This search seeks the biaxial strain in the (0001) plane for which the maximum zone-centre phonon frequency without LO shift of TiSiC2 (P3m1) equals 749 cm⁻¹ within 1 cm⁻¹. All runs are LDA calculations in GPAW. Only the settings -2, -1, 0, +1 and +2 % are available for calculation.

A first calculation at -1 % gives 740 cm⁻¹. Too low a value results. A second run at -2 % is made to find the direction and gives 749 cm⁻¹. This is within the tolerance. The search is complete.